Suppose we want the in-plane stress of Nb2W2Mo (Cm) to be 9.5 GPa, give or take 0.9 GPa. What biaxial strain in the (001) plane is needed? Calculations with PET-OMat-S, using UPET, will tell us. Only the following settings are available for the runs: -3, -1.5, +1.5 and +3 %.

Starting at +1.5 %, we obtain 4.3 GPa.

At the moment the value is too low. It helps to recall that more stretching needs more tensile stress. Following this, we choose +3 %, and the result is 9.0 GPa. The result is close enough to the target value of 9.5 GPa, so no further runs are needed.